Goal: pick, from 9 crystals of space group I-42d that contain arsenic, a crystal with a minimum direct gap of 1.761 eV within 0.050 eV. The minimum direct gap comes from mBJ runs in VASP 6.6.1, one candidate at a time. The structures are relaxed with r2SCAN first and then used as they are. The following table gives the mean atomic mass of every candidate.

```
candidate  mean atomic mass (u)
CdSiAs2                    72.6
AlInAs2                    72.9
CdGeAs2                    83.7
ZnGeAs2                    72.0
MgSiAs2                    50.6
ZnSiAs2                    60.8
CdSnAs2                    95.2
ZnSnAs2                    83.5
GaAlAs2                    61.6
```

For crystals of space group I-42d that contain arsenic, earlier results link a higher mean atomic mass to a smaller minimum direct gap in most cases, and the search follows this trend. First, MgSiAs2 yields 1.898 eV. Above target. Next comes ZnSiAs2, with a higher mean atomic mass (60.8 u), and the result is 1.786 eV. That result matches the target within the tolerance, and this crystal is the one the search looks for.